The question is which of 14 films with (11-20) faces has a surface energy of 2.4 J/m², within 0.1 J/m². The surface energy is calculated with PET-OMat-S in UPET 0.3.1, one candidate at a time.

The candidates and their mean nearest-neighbour distance, as known from earlier calculations, are set out below.

```
candidate          crystal structure   film  mean nearest-neighbour distance (Å)
Zn2BeSeS2(11-20)                P3m1  5.6 Å                               2.2122
PbS(11-20)                    P6_3mc  8.2 Å                               2.7026
AlIn4Sb5(11-20)                  R3m  6.8 Å                               2.8148
MnCrTe2(11-20)                 P-3m1  4.2 Å                               2.7447
HfTaN2(11-20)                  P-6m2  7.6 Å                               2.1209
ZnHgTeS(11-20)                  P3m1  4.3 Å                               2.4129
MnCoPb(11-20)               P6_3/mmc  6.7 Å                               2.6390
Hf2NiPtSn2(11-20)                R3m  8.7 Å                               2.6056
FeNiSi4(11-20)                  R-3m  3.8 Å                               2.3188
NbN(11-20)                   WC type  4.4 Å                               2.1125
ScAlGaN3(11-20)                 P3m1  4.6 Å                               1.9799
Cr2AlC(11-20)               P6_3/mmc  4.2 Å                               2.0936
Ge4SnC(11-20)                   P3m1  5.8 Å                               2.2673
MgZnCdTe3(11-20)                P3m1  9.1 Å                               2.7194
```

Among films with (11-20) faces, a larger mean nearest-neighbour distance has in earlier results mostly gone with a lower surface energy, which served as a guide in choosing the next candidate. Starting with HfTaN2(11-20), the calculation gives a surface energy of 2.1 J/m². Too low a value calls for a smaller mean nearest-neighbour distance, so ScAlGaN3(11-20), with 1.9799 Å, follows and gives 2.4 J/m². This crystal is therefore the one that was sought, and the search ended there.